The question was which of 10 crystals of space group R3m had an elastic constant C33 of 677.59 GPa, within 20.00 GPa. The elastic constant C33 was calculated with PBEsol in VASP 6.6.1, one candidate at a time.

The table below lists the mean nearest-neighbour distance of the candidates, taken from earlier calculations.

| candidate | mean nearest-neighbour distance (Å) |
|---|---|
| CsGeCl3 | 2.69 |
| TiNbC | 2.12 |
| Ge2TeSe | 2.75 |
| HgCdTe2 | 2.82 |
| ZrNbC | 2.20 |
| YScAl2N4 | 2.16 |
| HfSnO3 | 2.06 |
| AlBN2 | 1.64 |
| HfNbC | 2.19 |
| Si4SnC5 | 1.90 |

Earlier results for crystals of space group R3m had shown that those with a larger mean nearest-neighbour distance mostly had a lower elastic constant C33, and this guided the choice. A first calculation, for Ge2TeSe, gave an elastic constant C33 of 57.43 GPa. Too low a value led to AlBN2, whose mean nearest-neighbour distance of 1.64 Å was smaller. The calculation gave 673.39 GPa. This crystal matched the target, and the search was complete after two runs.